**Volume per atom of ZrHfVTe6 (P3m1) as a function of strain along [1-100] under uniaxial stress**

The target is a volume per atom of 26.73 Å³ for ZrHfVTe6 (P3m1), within 0.04 Å³. I varied the strain along [1-100] under uniaxial stress and calculated each setting with PBE+D3(BJ) in GPAW 26.7.0. The settings available to me are 0, +1.5, +3 and +4.5 %, and nothing in between.

At 0 %, the first result is 26.63 Å³.

Right now the value is too low. Since stretching a crystal usually gives it more volume, I moved to +1.5 %. The value there is 26.82 Å³. The target of 26.73 Å³ lies between the results for 0 % and +1.5 %. These two are neighbouring settings. Neither result is within the tolerance. The closer one is +1.5 %, with 26.82 Å³. A straight line between the two results would reach the target at about +0.8 %.